We determine the biaxial strain in the (0001) plane at which the band gap of Al7Sb2As2P3 (R3m) reaches 0.94 eV within 0.08 eV, using B3LYP calculations in VASP 6.6.1. Input structures were relaxed with r2SCAN in a separate step. Calculations are available only at the following settings: -4.5, -3, -1.5 and 0 %.

Starting at 0 %, the calculation returns 1.63 eV. With the first result, obtained at the end of the range, exceeding the target, the remaining candidates all lie on one side. -1.5 % follows and yields 1.41 eV.

The linear estimate is -4.7 %. The nearest setting, -4.5 %, is calculated next and gives 0.73 eV. From a straight line through the last two runs, the target lies at about -3.6 %. The run at -3 %, the closest available setting, gives 1.13 eV. No available setting reproduces 0.94 eV within the tolerance. The results for -4.5 % and -3 %, which are neighbours, lie on either side of it. Of the two, -3 % is closer, at 1.13 eV. A linear estimate between them gives about -3.7 %.

For reference, the full set of runs is tabulated below in order of execution.

```
strain (%)  band gap (eV)
0                    1.63
-1.5                 1.41
-4.5                 0.73
-3                   1.13
```